The density of LaRu2P2 (I4/mmm) was calculated with GPAW at the PBE level for several values of the biaxial strain in the (110) plane, until a value of 7.382 g/cm³ was reached within 0.030 g/cm³. The search is limited to the values -2.4, -1.2, 0, +1.2 and +2.4 %, at which calculations can be performed.

The first calculation, performed at 0 %, yielded 7.505 g/cm³. The value obtained so far was too high. Since stretching a crystal usually lowers its density, the search moved to +2.4 %, which gave 7.226 g/cm³. Linear estimation from the last two runs gives approximately +1.1 %. The calculation was therefore performed at +1.2 %, the nearest setting available, and gave 7.364 g/cm³. This result agrees with the target within the tolerance, so that no further runs were required.